We search for the pressure that gives InSe (P6_3/mmc) a minimum direct gap of 1.18 eV within 0.01 eV. The minimum direct gap is calculated with HSE06 in PySCF. The crystal structures had been relaxed beforehand with a different method, PBE+D3(BJ). Only the settings 0, 0.5, 1, 1.5 and 2 GPa are available for calculation.

A first calculation at 0 GPa gives 1.01 eV.

A value that is too low at the end of the range leaves only one direction open. This was the case for the first run. The next run used 0.5 GPa. The calculation gave 1.05 eV.

A straight line through the last two runs reaches the target at about 2.12 GPa. The nearest available setting is 2 GPa, which gives 1.18 eV.

The target is met within the tolerance. The search ends with this run.